We look for the biaxial strain in its plane at which WMoS4 (single layer) has a minimum direct gap of 1.55 eV. A deviation of up to 0.01 eV is accepted. Each run is a PBE calculation with Quantum ESPRESSO 7.5. Runs are only possible at -1.5, -0.75, 0, +0.75 and +1.5 %.

We start at 0 %. The result is 1.71 eV.

We are above the target. With one point the direction is unclear, so the next run is at −1.5 %. It yields 1.82 eV.

A straight line through the last two points hits the target near +2.18 %. Running at +1.5 %, the closest setting, gives 1.55 eV.

This matches 1.55 eV within the tolerance. No further runs are needed.